### Lattice parameter a of GaS (R-3m) as a function of share of Ga replaced by In

Task: find the share of Ga replaced by In at which GaS (R-3m) has a lattice parameter a of 6.776 Å, give or take 0.030 Å. Each run uses rev-vdW-DF2 in VASP. Bear in mind that the runs are limited to 0, 25, 50, 75 and 100 %.

We start at 25 %. The result is 6.389 Å. This falls short of the target. One result alone does not show the direction, so the next run is at 75 %. It returns 6.639 Å.

The change was in the right direction but too small. At 100 %, further along, we get 6.756 Å. This meets the target of 6.776 Å. We stop here.

For reference, the runs are set out below in the order in which they were done.

| share replaced (%) | a (Å) |
|---|---|
| 25 | 6.389 |
| 75 | 6.639 |
| 100 | 6.756 |